**Looking through crystals that contain magnesium for a target Debye temperature**

The question was which of 9 crystals that contain magnesium comes to a Debye temperature of 163.83 K, within 4.00 K. I calculated the Debye temperature one candidate at a time with MACE-MPA-0 in MACE 0.3.16.

The table below lists the mean atomic mass of each candidate, which was already known.

\begin{tabular}{lrr}
\hline
candidate & structure & mean atomic mass (u) \\
\hline
Mg3Zn4CdS8 & Pm & 44 \\
MgZnSe2 & Pmc2\_1 & 62 \\
Mg3ZnTeS3 & Amm2 & 45 \\
MgSe & wurtzite & 52 \\
Mg3Cd5O8 & Pm & 48 \\
Mg2Si & antifluorite & 26 \\
MgHgTeSe & R3m & 108 \\
MgCd & Pmma & 68 \\
Mg2Ge2AsP3 & C2 & 45 \\
\hline
\end{tabular}

The choice was guided by earlier results for crystals that contain magnesium, where those with a higher mean atomic mass mostly have a lower Debye temperature.

I started with Mg3ZnTeS3, whose Debye temperature came out at 260.08 K.

Being too high, the result pointed to a crystal with a higher mean atomic mass. That was MgCd, at 68 u, with a result of 210.36 K.

That is too high, so next I took a crystal with a higher mean atomic mass: MgHgTeSe, whose mean atomic mass is 108 u. It gave 165.16 K.

That matches 163.83 K, so this crystal is the one the search was after.